Screening crystals of space group Imm2 for a target formation energy

The question was which of 12 crystals of space group Imm2 had a formation energy of -1.2302 eV/atom, within 0.1000 eV/atom. The formation energy was calculated for one candidate at a time with LAK in VASP. Before the search, the volume per atom of every candidate was available from earlier work, and these values were tabulated as follows.

| candidate | volume per atom (Å³) |
|---|---|
| Hf2Ta2NbC5 | 11.89 |
| HfTiPb2O6 | 13.61 |
| Ta3WN2 | 13.18 |
| Si3Ge5Pb2 | 26.22 |
| TiTaVN3 | 9.96 |
| LaLuAl2O6 | 10.67 |
| Hf2SiGeO8 | 10.66 |
| SrAl2In2 | 26.24 |
| Ga3In2As5 | 26.26 |
| YScGaN3 | 12.26 |
| SiGeSn2O8 | 10.50 |
| Si2GeSnC2 | 15.50 |

Among crystals of space group Imm2, earlier results had shown that a larger volume per atom was mostly accompanied by a higher formation energy. I used this to choose the next candidate.

Starting with Hf2Ta2NbC5, the formation energy was found to be -0.8348 eV/atom.

Since the result was too high, the next candidate was chosen with a smaller volume per atom. This was TiTaVN3 (9.96 Å³), which gave -1.3000 eV/atom.

With this result the crystal being looked for had been found, after two runs.